At which share of Ni replaced by Ru does the volume per atom of NiSi2 (fluorite) reach 14.32 Å³, within 0.10 Å³? Calculations with PET-OMat-S in UPET answer this. The data set covers 0, 25, 50, 75 and 100 % and no other settings.

First run: at 100 %, 15.26 Å³. The first run used a setting at one end of the range. Its result was too high. Only settings on one side are left. The next run uses 75 % and gives 14.82 Å³. Drawing a straight line through the last two results puts the target near 47 %. The closest setting we can use is 50 %. The result is 14.29 Å³. That is within the tolerance. In total the search took three runs.